Among 10 films with (11-20) faces that contain nitrogen, I searched for a minimum direct gap of 1.823 eV within 0.090 eV, running PBE in VASP for one candidate at a time.

Known mean nearest-neighbour distances from earlier calculations, per candidate:

\begin{tabular}{lrrr}
\hline
candidate & crystal structure & film & mean nearest-neighbour distance (Å) \\
\hline
AlBN2(11-20) & P3m1 & 8.6 Å & 1.60 \\
Ga2In2AsPN2(11-20) & – & 8 Å, P at the surface & 2.08 \\
GaInN2(11-20) & R3m & 6.8 Å & 1.96 \\
GaInAsN(11-20) & – & 8 Å, As at the surface & 2.10 \\
Al2PN(11-20) & P3m1 & 7.0 Å & 1.97 \\
Y2ScAlN4(11-20) & R-3m & 6.6 Å & 2.04 \\
MgAl2N2(11-20) & R-3m & 4.5 Å & 1.89 \\
ZnSnN2(11-20) & R3m & 3.4 Å & 1.94 \\
AlBPN(11-20) & P3m1 & 9.5 Å & 1.72 \\
BN(11-20) & wurtzite & 5.1 Å & 1.47 \\
\hline
\end{tabular}

Among films with (11-20) faces that contain nitrogen, a larger mean nearest-neighbour distance has mostly gone with a smaller minimum direct gap in earlier results, so the search uses that.

1. MgAl2N2(11-20) first: 0.285 eV.
2. Too low. Moving to a smaller mean nearest-neighbour distance, I ran AlBN2(11-20) (mean nearest-neighbour distance 1.60 Å) and got 2.674 eV.
3. A linear estimate through the last two runs gives about 1.70 Å in mean nearest-neighbour distance. The closest candidate not yet run is AlBPN(11-20), at 1.72 Å. It gives 1.596 eV.

Nothing found. Going by the data collected and the rule the search follows, the window for mean nearest-neighbour distance is 1.60 Å to 1.72 Å, and no remaining candidate sits inside it. The nearest value came from AlBPN(11-20): 1.596 eV.